The question is which share of Se replaced by S brings the mean nearest-neighbour distance of GeSe (single layer) to 2.4311 Å, within 0.0090 Å. It is answered with SevenNet-l3i5 in SevenNet. Values are available at 0, 25, 50, 75 and 100 %. Other settings have no entries.

The search begins at 25 %, with a result of 2.4695 Å. This is too high. One run does not show which way to go, so a second run is made at 0 %. It gives 2.5123 Å. Drawing a straight line through the last two results puts the target near 47 %. The closest setting we can use is 50 %. The result is 2.4253 Å. That is within the tolerance. In total the search took three runs.